The task: among 12 films with (11-20) faces, find one whose surface energy is 1.976 J/m², within 0.090 J/m². We run r2SCAN in the unnamed plane-wave code for one crystal at a time. Earlier calculations give the mean nearest-neighbour distance of each candidate. Here they are.

| candidate | crystal structure | film | mean nearest-neighbour distance (Å) |
|---|---|---|---|
| SrMg2As2(11-20) | P-3m1 | 4.4 Å | 2.67 |
| SnPbTeS(11-20) | R3m | 4.4 Å | 2.72 |
| TiCrC2(11-20) | R-3m | 5.9 Å | 1.93 |
| YTaC2(11-20) | R-3m | 9.7 Å | 2.17 |
| TiSiC2(11-20) | P3m1 | 6.4 Å | 1.88 |
| YNbBe2Si2(11-20) | P-3m1 | 3.7 Å | 2.36 |
| CaCu2S2(11-20) | P-3m1 | 15.4 Å | 2.41 |
| Ti2Pt2SiGe(11-20) | R3m | 6.2 Å | 2.48 |
| CdSe(11-20) | NiAs type | 10.2 Å | 2.67 |
| Pb5Te2Se2S(11-20) | R3m | 8.8 Å | 2.87 |
| CoAs2O6(11-20) | P-31m | 4.8 Å | 1.77 |
| LiTaO3(11-20) | R3c | 10.3 Å | 1.89 |

Earlier results for films with (11-20) faces link the two properties the opposite way: a larger mean nearest-neighbour distance mostly comes with a lower surface energy. This holds for films with (11-20) faces, and we use it to guide the choice.

We start with TiSiC2(11-20). The result is 2.130 J/m². We are above the target. So we look for a larger mean nearest-neighbour distance. TiCrC2(11-20), at 1.93 Å, gives 2.939 J/m². The rule of thumb fails for TiCrC2(11-20). Its result is further from the target. Other things matter besides the mean nearest-neighbour distance. We go on. We are above the target. So we look for a larger mean nearest-neighbour distance. YNbBe2Si2(11-20), at 2.36 Å, gives 2.032 J/m². It meets the target within the tolerance. We have found our crystal.